Screening films that contain arsenic for a given electron affinity

Among 11 films that contain arsenic, which has an electron affinity of 4.084 eV, within 0.050 eV? To find out, we calculated the electron affinity of one candidate at a time with PBE in SIESTA. All structures were taken from an earlier relaxation with LDA.

The table below gives the band gap for each candidate, as obtained in earlier calculations.

```
candidate          crystal structure   film  band gap (eV)
B3SbAs2(100)                    Imm2  6.9 Å            0.5
In5SbAs2P2(100)                I-4m2  4.3 Å            1.3
Ga2AsP(11-20)                    R3m  7.8 Å            1.1
Ga3AlAs4(010)                     Cm  9.9 Å            1.4
K2NiAs2(100)                    Cmcm  6.4 Å            0.5
Al3BAs4(11-20)                   R3m  7.7 Å            0.9
Al4InSbAs4(010)                 Imm2  4.1 Å            1.5
Ga3As2N(11-20)                  P3m1  5.6 Å            0.6
AlGa4As3P2(11-20)                R3m  5.9 Å            0.3
InAs(11-20)                 wurtzite  6.4 Å            1.1
AlInSbAs(11-20)                 P3m1  6.4 Å            0.5
```

Earlier results for films that contain arsenic show that those with a larger band gap mostly have a smaller electron affinity. We use this to guide the choice of candidates.

1. We started with Ga3AlAs4(010), which gives 3.712 eV.
2. This is below the target, so we turned to In5SbAs2P2(100), whose band gap of 1.3 eV is smaller. Its result is 3.374 eV.
3. With In5SbAs2P2(100), the result went the wrong way, which means the band gap is not all that counts. We nevertheless continue the search. Since the result is too low, we moved to a smaller band gap and calculated Ga2AsP(11-20) (1.1 eV), obtaining 3.918 eV.
4. A linear estimate from the last two results places the target near a band gap of 1.0 eV. The closest remaining candidate is Al3BAs4(11-20), at 0.9 eV, which gives 4.126 eV.

This crystal therefore meets the requirement, and no further candidates need to be calculated.